Which of 12 crystals of space group P3m1 has a bulk modulus of 164.6 GPa, to within 10.0 GPa? To answer this, the bulk modulus is calculated with PET-OMat-S in UPET for one candidate at a time.

For each candidate, the mean nearest-neighbour distance has been determined in earlier calculations. These values are collected below.

| candidate | mean nearest-neighbour distance (Å) |
|---|---|
| SiGeSn2Pb2 | 2.7406 |
| AlGa5SbP5 | 2.4070 |
| AlB2PN2 | 1.6565 |
| Cr2Mo2CN3 | 2.0915 |
| Zr2NbMo3N6 | 2.1827 |
| NiRhBiAs | 2.5686 |
| MgCd7Se8 | 2.6695 |
| NbMoN | 2.1311 |
| ZrTiWN3 | 2.1757 |
| VSi3C4 | 1.9018 |
| Y4AlInN6 | 2.1641 |
| Si2Pb | 2.5292 |

Among crystals of space group P3m1, a larger mean nearest-neighbour distance has in earlier results mostly gone together with a lower bulk modulus. The search draws on this tendency.

The search begins with Y4AlInN6, whose bulk modulus is calculated to be 119.1 GPa. To raise the result, the search moves to a smaller mean nearest-neighbour distance, selecting Cr2Mo2CN3 (2.0915 Å). The value obtained is 312.9 GPa. A straight line through the last two results places the target at a mean nearest-neighbour distance of about 2.1471 Å. Of the remaining candidates, NbMoN comes closest, with 2.1311 Å, and gives 223.9 GPa. On the basis of the results obtained so far and the criterion that guided the search, the desired crystal would be expected to have a mean nearest-neighbour distance between 2.1311 Å and 2.1641 Å. None of the remaining candidates falls within this interval, and the search therefore ends without a match. The closest result was that of Y4AlInN6, at 119.1 GPa.